## Finding the biaxial strain in the (010) plane that gives ScAl2GaN4 (Pm) a target maximum zone-centre phonon frequency without LO shift

For ScAl2GaN4 (Pm), I searched for the biaxial strain in the (010) plane that brings the maximum zone-centre phonon frequency without LO shift to 687.2 cm⁻¹ ± 2.0 cm⁻¹. All runs used PBEsol in VASP 6.6.1. The available settings are limited to 0, +1.5, +3 and +4.5 %, and I have no runs at any other value.

I began with a run at +4.5 %, which gave 672.1 cm⁻¹.

I started at the end of the available range and got a value that was too low. That leaves only the settings on one side, and I continued with +3 %, which gave 686.5 cm⁻¹.

The result lies within the tolerance of the target, so no further runs are needed.